At which strain along [0001] under uniaxial stress does the density of GaAs (wurtzite) reach 5.04 g/cm³, within 0.01 g/cm³? I answer this with PW91 calculations in VASP. The available settings are -0.75, 0, +0.75 and +1.5 %, and I have no runs between them.

Starting at 0 %, I get 5.07 g/cm³.
The last result was too high. Since stretching a crystal usually lowers its density, the target lies toward +1.5 %, and that run gave 5.01 g/cm³.
A straight line through the last two runs reaches the target at about +0.75 %. The nearest available setting is +0.75 %, which gives 5.04 g/cm³.
This is within the tolerance, so I stopped after three runs.

I collect the runs from this section in the following table, in chronological order.

```
strain (%)	density (g/cm³)
0	5.07
1.5	5.01
0.75	5.04
```